The share of Si replaced by Sb at which the lattice parameter a of CaSi (Cmcm) reaches 4.5733 Å, within 0.0020 Å, is sought here by calculations with PBE+D3 in CP2K 2026.2. The settings considered here are restricted to 0, 6.25, 12.5 and 25 %.

The first run, at 0 %, yields 4.5381 Å.
The first calculation used the setting at one end of the range and gave a value below the target. The search was accordingly restricted to the remaining side, where 12.5 % yielded 4.5625 Å.
The change was in the correct direction but insufficient. A run further on, at 25 %, yields 4.5737 Å.
The target of 4.5733 Å is thus reached at 25 %, with 4.5737 Å.